# Biaxial strain in the (100) plane needed for a given mean nearest-neighbour distance in YScSi2O7 (C2)

Goal: find the biaxial strain in the (100) plane at which the mean nearest-neighbour distance of YScSi2O7 (C2) reaches 1.7275 Å, within 0.0007 Å. Calculations with PBEsol in Quantum ESPRESSO 7.5. The grid of settings is fixed at -0.8, 0, +0.8 and +1.6 %, so every run has to use one of these.

First run at 0 % gives 1.7290 Å. As stretching a crystal usually moves its atoms apart, a value that is too high calls for a step toward −0.8 %. That run gives 1.7255 Å. Between −0.8 % and 0 % there is no further setting, and neither hits 1.7275 Å within tolerance. Best result: 0 %, at 1.7290 Å. Interpolating linearly between the two gives about −0.34 % for the target.